### Selection by band gap from films that contain nitrogen

Candidates are taken from 9 films that contain nitrogen and calculated one by one with CP2K 2026.2 at the PBE level, until one has a band gap within 0.09 eV of 1.92 eV. Values of the mean nearest-neighbour distance, known from earlier calculations, are:

| candidate | crystal structure | film | mean nearest-neighbour distance (Å) |
|---|---|---|---|
| NbN(10-10) | NiAs type | 7.7 Å | 2.16 |
| AlGaAsN(11-20) | P3m1 | 3.5 Å | 1.98 |
| Nb2N(11-20) | P-31m | 7.8 Å | 2.12 |
| AlN(10-10) | wurtzite | 16.3 Å | 1.86 |
| Sc4InN5(010) | Immm | 4.6 Å | 2.17 |
| ScNb2N3(11-20) | – | 9 Å, Sc at the surface | 2.16 |
| LuTiN2(110) | P4/mmm | 4.5 Å | 2.11 |
| ScN(001) | rock salt | 6.7 Å | 2.20 |
| ScAlGaN3(010) | Imm2 | 4.4 Å | 2.08 |

In earlier results for films that contain nitrogen, mean nearest-neighbour distance and band gap mostly move in opposite directions: a larger mean nearest-neighbour distance means a smaller band gap. This informs which candidate is tried.

For LuTiN2(110), the first candidate, the calculation gives 0.00 eV. The result falls short of the target. The next choice, AlN(10-10), has a smaller mean nearest-neighbour distance of 1.86 Å and gives 2.76 eV. A straight line through the last two results puts the target at a mean nearest-neighbour distance of about 1.94 Å. Of the candidates left, AlGaAsN(11-20) comes nearest, at 1.98 Å, and it gives 2.17 eV. Since the value is above the target, ScAlGaN3(010) is chosen for its larger mean nearest-neighbour distance (2.08 Å). Result: 1.86 eV. This crystal fits the search, which ends after four runs.